### Determination of the strain along [001] under uniaxial stress that gives In2Co (Fddd) a prescribed transverse strain

The transverse strain of In2Co (Fddd) depends on the strain along [001] under uniaxial stress. The setting at which it reaches 0.32 %, within 0.03 %, is located here by calculations with HSE06 in the unnamed code. Only the settings -1.5, -0.75, +0.75 and +1.5 % are accessible to calculation.

At +1.5 %, the starting point, the result is -0.30 %. At this stage the result is too low. It is known that a crystal that is stretched in one direction usually shrinks across it, and the search therefore moves to +0.75 %, where the value is -0.15 %.

A linear estimate from the last two results places the target near -1.60 %. The run is therefore made at -1.5 %, the closest setting available, and yields 0.33 %. This result agrees with the target of 0.32 % within the tolerance, and the search ends after three runs.